Calculations with HSE06@PBE in GPAW determine the biaxial strain in the (010) plane at which the minimum direct gap of ZnCd3Se4 (Cm) comes to 1.602 eV, within 0.003 eV. The crystal structures were relaxed beforehand with PBEsol. The available settings are limited to -2, -1, 0, +1 and +2 %.

The search starts at 0 %, which gives 1.562 eV.

The first value falls short of the target. A run at −1 % is needed to show the direction and yields 1.595 eV.

Continuing in the same direction, the next run at −2 % gives 1.603 eV.

This is within the tolerance. The search ends after three runs.